At what share of Al replaced by Ga is the band gap of AlAgO2 (R-3m) equal to 0.9 eV, within 0.1 eV? AM05 calculations in Quantum ESPRESSO 7.5 give the answer. The structures used here are r2SCAN relaxations. Calculations can be done at 0, 33.3, 66.7 and 100 % and at no other setting.

Starting at 33.3 % gives 1.2 eV.

The value is above the target. With one run the direction is unknown, so a second run follows at 0 %. It gives 1.4 eV.

The last step moved away from the target, so the search turns to 100 % on the other side. It gives 0.6 eV.

By a straight line through the last two points, the target lies at about 62 %. 66.7 % is the nearest setting and gives 0.9 eV.

That result is close enough to 0.9 eV. The search stops after four runs.